The aim was to find, among 10 films with (11-20) faces, a crystal whose band gap equals 0.799 eV to within 0.100 eV. Each candidate was calculated in turn using r2SCAN+D3(BJ)-ATM in the unnamed plane-wave code.

For reference, the previously calculated mean nearest-neighbour distance of each candidate is given in the table.

```json
[
  {"candidate": "In4AsP3(11-20)", "crystal structure": "P3m1", "film": "10.5 Å", "mean nearest-neighbour distance (Å)": 2.54},
  {"candidate": "VGe2(11-20)", "crystal structure": "P6_222", "film": "6.3 Å", "mean nearest-neighbour distance (Å)": 2.52},
  {"candidate": "AlGaInP3(11-20)", "crystal structure": "P3m1", "film": "4.0 Å", "mean nearest-neighbour distance (Å)": 2.32},
  {"candidate": "Ga2SbAs(11-20)", "crystal structure": "P3m1", "film": "8.4 Å", "mean nearest-neighbour distance (Å)": 2.47},
  {"candidate": "KBrO3(11-20)", "crystal structure": "R3m", "film": "14.8 Å", "mean nearest-neighbour distance (Å)": 1.89},
  {"candidate": "CsCd4P3(11-20)", "crystal structure": "R-3m", "film": "8.7 Å", "mean nearest-neighbour distance (Å)": 2.69},
  {"candidate": "Y2O3(11-20)", "crystal structure": "P-3m1", "film": "11.0 Å", "mean nearest-neighbour distance (Å)": 2.20},
  {"candidate": "MgSnO3(11-20)", "crystal structure": "R-3", "film": "8.0 Å", "mean nearest-neighbour distance (Å)": 2.00},
  {"candidate": "In4CdSb4S(11-20)", "crystal structure": "R3m", "film": "4.5 Å", "mean nearest-neighbour distance (Å)": 2.68},
  {"candidate": "LaYO3(11-20)", "crystal structure": "P-3m1", "film": "5.6 Å", "mean nearest-neighbour distance (Å)": 2.23}
]
```

The selection relied on a trend seen in earlier results for films with (11-20) faces, in which a larger mean nearest-neighbour distance usually accompanies a smaller band gap.

The search started with Ga2SbAs(11-20), yielding 1.333 eV. Since the value was too high, In4AsP3(11-20) was calculated next, its mean nearest-neighbour distance of 2.54 Å being larger. The result was 1.541 eV. In4AsP3(11-20) did not follow the expected trend and moved the result away from the target. Since the mean nearest-neighbour distance evidently does not account for everything, further candidates were calculated. Since the value was too high, CsCd4P3(11-20) was calculated next, its mean nearest-neighbour distance of 2.69 Å being larger. The result was 0.815 eV. This crystal thus satisfies the target of 0.799 eV and concludes the search.